**Finding a crystal with the wanted phonon-limited resistivity at 300 K among crystals of space group P4/mmm that contain aluminium**

We have 9 crystals of space group P4/mmm that contain aluminium and want the one whose phonon-limited resistivity at 300 K is 14.7 μΩ cm, give or take 0.7 μΩ cm. Using r2SCAN in the unnamed plane-wave code, we compute the phonon-limited resistivity at 300 K candidate by candidate. Here is the Fermi velocity for each candidate, taken from earlier calculations.

```
candidate,mean Fermi velocity (×10⁵ m/s)
AlGaNi2,7.095
TiAl,4.096
Ti2AlW,4.187
Al2CoRu,4.649
Ti2AlMo,3.804
TiTaAl2,4.453
AlCuPt2,6.583
TiAl2Rh,4.036
AlGaRu2,4.632
```

We can use a trend from earlier results. For crystals of space group P4/mmm that contain aluminium, the phonon-limited resistivity at 300 K is mostly lower where the Fermi velocity is higher. Our first calculation, for AlCuPt2, gives 10.9 μΩ cm. That is too low, so next we take a crystal with a lower Fermi velocity: AlGaRu2, whose Fermi velocity is 4.632 ×10⁵ m/s. It gives 8.7 μΩ cm. AlGaRu2 does not follow the rule of thumb, as its result lies further from the target. So the Fermi velocity alone does not settle it, and we continue. Since the result is below the target, we pick TiAl2Rh, with a lower Fermi velocity of 4.036 ×10⁵ m/s. Result: 23.0 μΩ cm. A straight line through the last two results puts the target at a Fermi velocity of about 4.382 ×10⁵ m/s. Of those left, TiTaAl2 comes nearest (4.453 ×10⁵ m/s), and it gives 14.4 μΩ cm. TiTaAl2 meets the target with 14.4 μΩ cm, after four runs in total.